How the strain along [001] under uniaxial stress can be chosen to give MnCo (CsCl type) a set Fermi velocity

Using r2SCAN in GPAW, we search for the strain along [001] under uniaxial stress at which the Fermi velocity of MnCo (CsCl type) equals 3.475 ×10⁵ m/s to within 0.005 ×10⁵ m/s. The only settings at which we can run the calculation are 0, +1.5, +3 and +4.5 %.

The first run, at 0 %, gives 3.585 ×10⁵ m/s. The first run was made at one end of the range of settings, and its value came out too high. Only settings on one side of it are left to try, so we turn next to +3 %, which gives 3.519 ×10⁵ m/s.

A straight line through the last two runs reaches the target at about +5.0 %. The nearest available setting is +4.5 %, which gives 3.475 ×10⁵ m/s. That falls within the tolerance, so no further runs are needed, and the search is complete after three runs.

All of the runs described above appear in the table below, which keeps them in the order in which they were made.

\begin{tabular}{lr}
\hline
strain (\%) & mean Fermi velocity (×10⁵ m/s) \\
\hline
0 & 3.585 \\
3 & 3.519 \\
4.5 & 3.475 \\
\hline
\end{tabular}